Which of these 13 crystals that contain indium comes to a longitudinal speed of sound of 3.26 km/s within 0.20 km/s? Candidates are taken one at a time, with PET-OMat-S+D3(BJ) calculations in UPET. The table below gives the volume per atom of every candidate, taken from earlier calculations.

\begin{tabular}{lrr}
\hline
candidate & structure & volume per atom (Å³) \\
\hline
Al3GaIn2N6 & Cm & 12.21 \\
AlInAsN3 & P2\_1 & 13.01 \\
Sc6AlInN8 & Pmmm & 11.09 \\
Sc3AlIn2N6 & P2/m & 11.24 \\
AlInAsP & P3m1 & 24.08 \\
Ga3InN4 & P-4m2 & 12.49 \\
In4SeC2S & I-4 & 21.36 \\
Sc5InN6 & P4/mmm & 11.49 \\
AlIn3Sb2P2 & Amm2 & 28.52 \\
NaIn2AgSe4 & Pc & 28.89 \\
GaIn5As5P & P3m1 & 27.15 \\
ScInN2 & R3m & 15.02 \\
Sc2AlInN4 & P4/mmm & 11.02 \\
\hline
\end{tabular}

Among crystals that contain indium, a larger volume per atom has mostly gone with a lower longitudinal speed of sound in earlier results. The search uses this as a guide.

The first candidate is AlIn3Sb2P2, and its longitudinal speed of sound comes out as 4.22 km/s. Too high. Moving to a larger volume per atom, we try NaIn2AgSe4 (28.89 Å³), which gives 3.20 km/s. That matches the target of 3.26 km/s. Search closed after two runs.